## NiAs (NiAs type): pressure required for a target density

For NiAs (NiAs type), the pressure giving a density of 8.046 g/cm³ within 0.020 g/cm³ is located with PBEsol calculations in Quantum ESPRESSO. The accessible settings are limited to 0, 2, 4 and 8 GPa.

At 0 GPa, the first run yields 7.960 g/cm³. As pressure raises the density and the result so far is too low, the search moves to 4 GPa, giving 8.154 g/cm³.

From a straight line through the last two results, the target lies at about 1.8 GPa. We run at 2 GPa, the nearest setting available, and obtain 8.055 g/cm³. The result matches the target of 8.046 g/cm³ within tolerance, and no further runs are needed.